**Finding the biaxial strain in the (10-10) plane that gives ZnSiN2 (P3m1) a chosen band gap**

The question is at which biaxial strain in the (10-10) plane the band gap of ZnSiN2 (P3m1) reaches 0.567 eV, within 0.010 eV. Calculations with PBEsol in Quantum ESPRESSO 7.5 answer it. Only the settings -1, 0, +1 and +2 % are available for runs.

The first run, at 0 %, gives 0.768 eV. The value is too high. One run gives no direction. The second run, at +1 %, yields 0.666 eV.

A straight line through the last two runs reaches the target at about +2.0 %. The nearest available setting is +2 %. It gives 0.568 eV. The result matches the target of 0.567 eV within the tolerance. The search stops after three runs.